# Searching tantalum-doped crystals for a target maximum gap near the Fermi level

Among 15 tantalum-doped crystals, we search for a maximum gap near the Fermi level of 2.59 eV, with a tolerance of 0.10 eV. The maximum gap near the Fermi level is calculated for one candidate after another, with PBEsol in the unnamed code.

Below is the distance to the site's neighbours of each candidate. These numbers are from earlier calculations.

```
candidate,crystal structure,defect,mean distance to neighbours (Å)
ThGeO4,I4_1/amd,"Ta-doped, cell of 36 atoms",2.22
WMoTe4,–,"Ta-doped, sheet, cell of 36 atoms",2.75
Ca2Sn3O8,C2/m,"Ta-doped, cell of 26 atoms",2.01
MgSnO3,R-3,"Ta-doped, cell of 40 atoms",2.01
GeO2,P4_2/mnm,"Ta-doped, cell of 48 atoms",1.98
BaZrO3,I4/mcm,"Ta-doped, cell of 40 atoms",2.01
Sr2ZnMoO6,I4/m,"Ta-doped, cell of 40 atoms",1.98
Ge2SnO6,C2,"Ta-doped, cell of 36 atoms",1.85
TiSi2O6,C222,"Ta-doped, cell of 36 atoms",1.90
Ba2ZrO4,I4/mmm,"Ta-doped, cell of 35 atoms",2.01
NbN,I4_1md,"Ta-doped, cell of 36 atoms",2.21
LiZrAlPd,F-43m,"Ta-doped, cell of 32 atoms",2.67
InGaZnO4,R3m,"Ta-doped, cell of 28 atoms",2.03
Sr3V2O8,R-3m,"Ta-doped, cell of 26 atoms",1.84
MgMoO4,C2/m,"Ta-doped, cell of 24 atoms",1.85
```

Earlier results for tantalum-doped crystals show a trend. Those with a larger distance to the site's neighbours mostly have a smaller maximum gap near the Fermi level. I used this to choose the next candidate.

The first candidate is Ta-doped InGaZnO4. Its maximum gap near the Fermi level comes out as 1.12 eV. The value is too low, so the next crystal needs a smaller distance to the site's neighbours. We try Ta-doped Ge2SnO6 (1.85 Å) and get 2.65 eV. That matches the target of 2.59 eV within the tolerance. The search ends with this crystal.